# Finding the share of Cl replaced by Br that gives LiCl (rock salt) the volume per atom we want

We run Quantum ESPRESSO with PBEsol on LiCl (rock salt) and change the share of Cl replaced by Br until the volume per atom lands on 16.652 Å³, within 0.200 Å³. Here the calculations cover 0, 25, 50, 75 and 100 % and no other settings.

Our first try is at 75 %, and it comes out at 18.966 Å³. That lands above the target. To see which way to go, we run a second time at 25 % and get 17.185 Å³.

The linear estimate from the last two runs puts the target at about 10 %. So we go to 0 %, the nearest setting we have, which gives 16.228 Å³. The results for the neighbouring settings 0 % and 25 % straddle 16.652 Å³, but neither comes within the tolerance. 0 % is the closer of the two and gives 16.228 Å³. Joining the two results with a straight line, we reach 16.652 Å³ at about 11 %.